The aim is to find the biaxial strain in the (110) plane at which the minimum optical phonon frequency of Al2Au (antifluorite) reaches 230.7 cm⁻¹, within 0.7 cm⁻¹, using PBEsol calculations in the unnamed code. Runs are possible only at the following settings: -0.8, 0, +0.8 and +1.6 %.

A first run at 0 % comes out at 228.6 cm⁻¹. That is too low, and one run does not show which way to go, so a second run follows at -0.8 %. It gives 230.7 cm⁻¹. With this result inside the tolerance, no further runs are needed.